**Searching crystals that contain calcium for a target elastic constant C12**

Which of 10 crystals that contain calcium had an elastic constant C12 of 81.1 GPa, within 4.0 GPa? To find out, we calculated the elastic constant C12 of one candidate at a time, using MACE-MPA-0+D3(BJ) in MACE.

The following table shows the formation energy for each candidate, taken from earlier calculations.

<table>
<tr><th>candidate</th><th>structure</th><th>formation energy (eV/atom)</th></tr>
<tr><td>CaSn3Se4</td><td>Pm-3m</td><td>-0.90</td></tr>
<tr><td>Ca2SiGeN4</td><td>I-4</td><td>-1.14</td></tr>
<tr><td>CaTiO3</td><td>cubic perovskite</td><td>-3.32</td></tr>
<tr><td>CaZrAl2O6</td><td>P4/mmm</td><td>-3.15</td></tr>
<tr><td>Ca2TiSnO6</td><td>P4/mmm</td><td>-2.82</td></tr>
<tr><td>CaCu2GeTe4</td><td>I-4</td><td>-0.27</td></tr>
<tr><td>BaCaSn2O6</td><td>P4/mmm</td><td>-2.41</td></tr>
<tr><td>CaMgPI</td><td>R3m</td><td>-1.27</td></tr>
<tr><td>CaSn3Se3S</td><td>Pm-3m</td><td>-0.91</td></tr>
<tr><td>CaMgPCl</td><td>R3m</td><td>-1.50</td></tr>
</table>

Our choice was guided by earlier results for crystals that contain calcium. In those, a higher formation energy had mostly come with a lower elastic constant C12. The first candidate was CaMgPI, and its elastic constant C12 came out as 32.4 GPa. Too low. We moved to a crystal with a lower formation energy and chose Ca2TiSnO6, at -2.82 eV/atom. Its result was 134.4 GPa. This was too high, so next we chose a crystal with a higher formation energy: CaMgPCl, whose formation energy is -1.50 eV/atom. It gave 42.1 GPa. A straight line through the last two results gave about -2.06 eV/atom for the formation energy we needed. The closest candidate still available was BaCaSn2O6, at -2.41 eV/atom, and it gave 89.3 GPa. This search did not find a crystal, and it is worth seeing why it stopped. The results so far, read through the search rule, placed the wanted formation energy between -2.41 eV/atom and -1.50 eV/atom, and no untried candidate lay in that range. The closest one was BaCaSn2O6, with 89.3 GPa. In total the search took four runs.